# Matching a desired formation energy within crystals that contain vanadium

The aim is to find, among 15 crystals that contain vanadium, a crystal whose formation energy is −0.67 eV/atom within 0.09 eV/atom. Each candidate is calculated in turn with PBE in VASP. The mean nearest-neighbour distance of each candidate is known from earlier calculations. The values are listed below.

```
candidate     structure  mean nearest-neighbour distance (Å)
TiVW2N2            Imm2                               2.0745
V4Co4Si3Sn        P-43m                               2.3620
VBi2PO8             I-4                               1.7830
V2PbP4O14           P-1                               1.6238
HfTi2V2Si3           Pm                               2.5402
VCo4Si10         I4/mmm                               2.3299
Nb2VCN2            I4mm                               2.1164
Zr2VMoN4           P4mm                               2.1246
VSi                Amm2                               2.5311
HfV3O8             Immm                               1.9466
TaVO5            P2_1/m                               1.8022
Hf3VCN3            Amm2                               2.2105
VSnO4            I4_1md                               1.9611
ZrTiV2Co4Si4         Pm                               2.3704
Cs4VInP4           I222                               2.7929
```

For crystals that contain vanadium, earlier results link the mean nearest-neighbour distance to the formation energy. Those with a larger mean nearest-neighbour distance mostly have a higher formation energy. The search makes use of this trend. The search starts with Nb2VCN2, which gives −0.84 eV/atom. Too low a result calls for a larger mean nearest-neighbour distance. The candidate Hf3VCN3, at 2.2105 Å, gives −1.40 eV/atom. The rule of thumb fails for Hf3VCN3, whose result moved away from the target. The mean nearest-neighbour distance does not account for everything. Since the value is too low, VSi is taken next for its larger mean nearest-neighbour distance of 2.5311 Å. The result is −0.35 eV/atom. A straight line through the last two results puts the target at a mean nearest-neighbour distance of about 2.4334 Å. Of the remaining candidates, ZrTiV2Co4Si4 comes nearest, with 2.3704 Å. It gives −0.69 eV/atom. This crystal is the one that was sought. Its value matches the target of −0.67 eV/atom within the tolerance.